Matching a target mean nearest-neighbour distance among crystals that contain zinc

Question: which of 9 crystals that contain zinc reaches a mean nearest-neighbour distance of 2.659 Å, within 0.020 Å? Candidates are taken one by one and calculated with LDA in GPAW 26.7.0. Each candidate's mean atomic mass is known beforehand:

```
candidate	mean atomic mass (u)
ZrZnN2 (P3m1)	46
ZnSnO2 (I4mm)	54
ZnHgTeSe (Pmm2)	118
MgZn2S3 (Imm2)	42
CaZn5 (P6/mmm)	61
MgZn3Cd2O6 (P3m1)	45
ZnBeHgS3 (P3m1)	62
Li4Zn4PN3 (P-43m)	30
ZnIn2Te4 (I-4)	115
```

Among crystals that contain zinc, a higher mean atomic mass has mostly gone with a larger mean nearest-neighbour distance in earlier results. The search uses this to pick candidates. Candidate 1 is CaZn5. The calculation gives 2.608 Å. Below the target. Next is ZnBeHgS3, with a mean atomic mass of 62 u, which is higher. The calculation gives 2.213 Å. The calculation for ZnBeHgS3 moved away from the target. The mean atomic mass does not decide everything, and the search continues from here. Since the value lies below the target, we take ZnIn2Te4, whose mean atomic mass is higher at 115 u. Its result is 2.656 Å. That matches the target 2.659 Å within the tolerance, and the search ends after three runs.